# Setting biaxial strain in the (001) plane so that HfTiO4 (P-42_1m) has the wanted density

Question: at which biaxial strain in the (001) plane does the density of HfTiO4 (P-42_1m) reach 6.6 g/cm³, within 0.1 g/cm³? Answered with SevenNet-0 calculations in SevenNet 0.13.0. Only the settings -1.2, 0, +1.2 and +2.4 % are open for runs.

Run 1 at 0 % yields 6.9 g/cm³. Current value: too high. It is known that stretching a crystal usually lowers its density. This points to +1.2 % as the next setting, and it gives 6.8 g/cm³. Still short of the target. Going further, to +2.4 %, gives 6.6 g/cm³. That is near enough to 6.6 g/cm³, so the search ends after three runs.